Problem: determine the strain along [001] under uniaxial stress that gives ScTaSi2O8 (I-4m2) a uniaxial stress of −3.7 GPa ± 0.7 GPa. Method: PBE, as run in GPAW 26.7.0. Runs can be carried out at -2, -1, +1 and +2 %, and at no other setting.

A first calculation at −2 % gives −7.8 GPa.

The current value is too low, and more stretching needs more tensile stress. Accordingly, −1 % is chosen next. It gives −3.7 GPa. Since this value is within the tolerance, no further run is needed. In total, the search took two runs.